For PbF2 (fluorite), what share of Pb replaced by Sr gives a shear modulus of 26.07 GPa within 0.50 GPa? Calculations with PBEsol, done in VASP 6.6.1, will tell us. Runs were not possible at arbitrary settings. We could use 0, 25, 50, 75 and 100 % and no others.

A first run at 75 % returns 31.49 GPa. This is too high, and a single run does not tell us which way to go. So we make a second run, at 50 %, which gives 28.68 GPa. From a linear estimate based on the last two runs, about 27 % should reach the target. The closest setting available is 25 %, giving 26.23 GPa. The value is within the tolerance, which completes the search after three runs.